For InTe (I4/mcm), we seek the share of In replaced by Ga giving a lattice parameter c of 7.019 Å, with a tolerance of 0.010 Å, from PET-MAD-S 1.6 calculations carried out in UPET. Calculations are available only at 0, 25, 50, 75 and 100 %.

At 75 %, the first calculation yields 6.991 Å.

With the value too low and only one point available, the direction is unclear. A second run at 100 % gives 6.757 Å.

The last step moved in the wrong direction, so the next run is at 25 %, on the other side. It gives 7.194 Å.

Drawing a straight line through the last two results gives about 55 % for the target. At 50 %, the nearest setting available, the result is 7.015 Å.

This result lies within the tolerance, which ends the search after four runs.